### Tuning the density of MgZn3O4 (Amm2) by biaxial strain in the (010) plane

At which biaxial strain in the (010) plane does MgZn3O4 (Amm2) have a density of 4.927 g/cm³? Tolerance 0.008 g/cm³. Runs use PBEsol in VASP. Settings are limited to -3.6, -2.4, -1.2 and 0 %. Other values cannot be run.

First run at 0 %: 4.765 g/cm³. -2.4 % is next, because stretching a crystal usually lowers its density and the value so far is too low. It gives 4.872 g/cm³. A line through the last two points hits the target near -3.6 %. Closest option is -3.6 %. Got 4.931 g/cm³. Close enough to 4.927 g/cm³. Search done after three runs.